We looked for the biaxial strain in the (010) plane at which the in-plane stress of Si3GeO8 (P2/m) comes to 8.53 GPa, give or take 1.00 GPa. All runs were done with PBEsol in the unnamed plane-wave code. We only have calculations at -2, -1, +1 and +2 %, so those are the settings to choose from.

At -1 %, the first result is -5.08 GPa.

The value so far is too low. Since more stretching needs more tensile stress, the next setting to try is +1 %, which gives 4.46 GPa.

A straight line through the last two runs reaches the target at about +1.9 %. The nearest available setting is +2 %, which gives 8.28 GPa.

This lands within the tolerance around the target of 8.53 GPa, so no further runs are needed.